## Finding a target band gap among crystals that contain germanium

We now ask which of 14 crystals that contain germanium has a band gap of 1.21 eV, within 0.20 eV. The band gap is calculated with PBEsol in GPAW, one candidate at a time. Before these calculations, the structures were relaxed with a different method, PBE. The following table shows the mean atomic mass for all candidates, taken as known.

| candidate | structure | mean atomic mass (u) |
|---|---|---|
| Ge2PbTe3 | P-3m1 | 122.54 |
| SiGe4SnN8 | C2/m | 39.24 |
| GeSnPb4 | P4/mmm | 170.02 |
| Ge6SnPb | Pm | 95.21 |
| Ti2GeO6 | C222 | 29.37 |
| Si3Ge2C5 | Cm | 28.96 |
| Si2GeO6 | C222 | 24.98 |
| SiGe | P3m1 | 50.36 |
| Mn6GeSn | P4/mmm | 65.12 |
| ZnFeRuGe | I4/mmm | 73.73 |
| GePbO4 | I4_1md | 57.30 |
| CoNiGe2 | Pmn2_1 | 65.72 |
| Zn2GeP2Br2 | C2 | 60.74 |
| SiGeO4 | F222 | 27.45 |

For crystals that contain germanium, earlier results suggest a simple trend: the mean atomic mass and the band gap tend to move in opposite directions, so a higher mean atomic mass mostly means a smaller band gap. We let this trend guide the search.

For SiGe, the first crystal we calculate, the band gap is 0.38 eV.

That lies below the target, so we look for a lower mean atomic mass. The choice is Si3Ge2C5, whose mean atomic mass is 28.96 u, and the result is 1.35 eV.

The result lies within the tolerance, which makes this the crystal sought. No further candidates need to be checked.